Volume per atom of B2AsN (P-4m2) as a function of pressure

Task: find the pressure that brings the volume per atom of B2AsN (P-4m2) to 9.312 Å³ (tolerance 0.020 Å³). Method: B3PW91, program: VASP. Admissible settings: 0, 2, 4 and 8 GPa. No intermediate values can be computed.

The first run, at 0 GPa, gives 9.493 Å³.

The value so far is too high. Since pressure lowers the volume per atom, the next run uses 2 GPa. It gives 9.405 Å³.

A straight line through the last two runs reaches the target at about 4.1 GPa. The nearest available setting is 4 GPa, which gives 9.319 Å³.

This meets the target 9.312 Å³ within the tolerance. The search ends, having taken three runs.